Goal: find the biaxial strain in the (110) plane at which the strain normal to the plane of K3NbO8 (I-42m) equals 0.8 % to within 0.2 %. Method: PET-OMAD-S calculations in UPET. The available settings are -2, -1, +1 and +2 %. Values between them cannot be run.

The first run, at -2 %, gives 1.7 %.

At this point the result is too high. It is known that a crystal that is stretched in a plane usually gets thinner across it. Applying this, the next setting is +1 %, and the run gives -1.0 %.

A straight line through the last two runs reaches the target at about -1.0 %. The nearest available setting is -1 %, and it gives 0.9 %.

This result is within the tolerance, and the search ends after three runs.